Among 15 crystals of space group P3m1, a crystal with a maximum atomic spin moment of 2.32 μB, within 0.07 μB, was sought by calculating the maximum atomic spin moment of one candidate after another with PBEsol in Quantum ESPRESSO.

The candidates and their volume per atom, as known from earlier calculations, are set out below.

| candidate | volume per atom (Å³) |
|---|---|
| HfCrN2 | 12.3 |
| CoAg | 13.7 |
| CoNi2Cu | 10.6 |
| FeCoO2 | 9.3 |
| CrCoTeSe | 17.7 |
| ZnCoSO | 14.5 |
| Mn2CuSe2S | 16.5 |
| ZnCoSeO | 15.6 |
| Al3CoNiRh | 12.1 |
| Co3PdPt2 | 13.0 |
| MnSiN2 | 9.5 |
| CrCuTeSe | 18.7 |
| CrFeAsP | 13.4 |
| MnNiPt | 13.1 |
| CoNiCu | 10.7 |

Earlier results for crystals of space group P3m1 show that those with a larger volume per atom mostly have a larger maximum atomic spin moment, and this trend guided the choice. For HfCrN2, the first crystal calculated, the maximum atomic spin moment is 1.75 μB. The result lies below the target, and the search moves to a larger volume per atom. For ZnCoSO (14.5 Å³) the calculation yields 2.32 μB. This crystal is therefore the one that was sought, and the search ended there.